One candidate at a time, the band gap of 11 crystals that contain aluminium is calculated with PBE+D3 in Quantum ESPRESSO 7.5 until one comes to 1.476 eV within 0.060 eV. Structures come from an earlier relaxation with PBEsol.

The table gives the known mean atomic mass for every candidate.

```
candidate,structure,mean atomic mass (u)
Al2AsP,P-4m2,40.0
AlTlAsP,P3m1,84.3
Al4C3,R-3m,20.6
AlGa3In2As6,C222,76.3
AlInP2,R3m,50.9
AlGa2Sb2As,P3m1,80.8
AlSbAsP,P3m1,63.7
Al3Sb2As,P3m1,66.6
AlB2Sb2As,P3m1,61.2
MgAl2O4,spinel,20.3
AlIn2Sb2As,P3m1,95.8
```

Among crystals that contain aluminium, a higher mean atomic mass has mostly gone with a smaller band gap in earlier results. The choice follows this.

First comes AlIn2Sb2As. Its band gap is 0.000 eV. Too low, so the search moves to a lower mean atomic mass and takes AlGa3In2As6, with 76.3 u. The result is 0.311 eV. Below target. Next is AlB2Sb2As, whose mean atomic mass is lower, at 61.2 u. It returns 0.666 eV. A straight line through the last two results puts the target at a mean atomic mass of about 26.7 u. Of those left, Al4C3 comes nearest (20.6 u) and gives 1.319 eV. As the value is below the target, MgAl2O4 is chosen next for its lower mean atomic mass of 20.3 u. It yields 5.355 eV. Search closed without a match. On the results so far and the rule guiding the search, the wanted crystal should have a mean atomic mass between 20.3 u and 20.6 u, but none of the untried candidates falls within that range. The nearest result was that of Al4C3, at 1.319 eV.